Screening crystals of space group I-4m2 for a given degree of spin polarisation near the Fermi level

The aim is to find, among 10 crystals of space group I-4m2, one with a degree of spin polarisation near the Fermi level of 56.7 % (tolerance 3.0 %). Each candidate is calculated in turn with PBE in SIESTA.

Each candidate with its known mean atomic mass:

```
candidate	mean atomic mass (u)
LaFePtGe2	107.02
TiTaO4	48.80
SrCoNiAs2	71.02
Cu2PtRh	106.27
CaFeCoSb2	79.68
CsFeMoP2	69.33
LaFePtSn2	125.45
BaCoCuAs2	81.93
LuMnCoSi2	69.00
NbVO4	34.64
```

For crystals of space group I-4m2, earlier results mostly pair a higher mean atomic mass with a lower degree of spin polarisation near the Fermi level, and this guides the search. The first candidate is LaFePtSn2, with a degree of spin polarisation near the Fermi level of 49.8 %. Below the target, hence LaFePtGe2 next, whose mean atomic mass of 107.02 u is lower. Result: 50.2 %. Too low. Next is Cu2PtRh, with the lower mean atomic mass of 106.27 u, giving 15.1 %. The result for Cu2PtRh went against the expected trend, so factors besides the mean atomic mass matter. The search goes on. Since the value is too low, we pick LuMnCoSi2 with its lower mean atomic mass (69.00 u) and obtain 55.1 %. That is within tolerance. This crystal is the one looked for, and the search ends.